I have 11 crystals of space group I-4 to choose from and want one with a minimum direct gap of 9.659 eV, within 0.200 eV. The minimum direct gap is calculated with PBE0@PBE in GPAW, candidate by candidate. Before these calculations, I relaxed the crystal structures with PBEsol. The table below gives the mean atomic mass of each candidate, which is known in advance.

```
candidate,mean atomic mass (u)
Si4GeC5,24.50
CdGePbSe4,101.16
LiSiBO4,15.69
LiIn2AgTe4,106.86
GaInB2N4,32.77
SnPbS4,75.69
LiIn2AgSe4,82.54
GaPO4,27.45
BAsO4,24.95
SiSnS4,45.84
LiIn2AgS4,59.09
```

Within crystals of space group I-4, the earlier data show that a higher mean atomic mass usually means a smaller minimum direct gap. This guides which crystal I look at next. For SnPbS4, the first crystal I calculate, the result is 2.379 eV. That is too low, so I turn to a crystal with a lower mean atomic mass: LiSiBO4, whose mean atomic mass is 15.69 u. It gives 9.781 eV. With this crystal I have found the one with 9.659 eV, after two runs in all.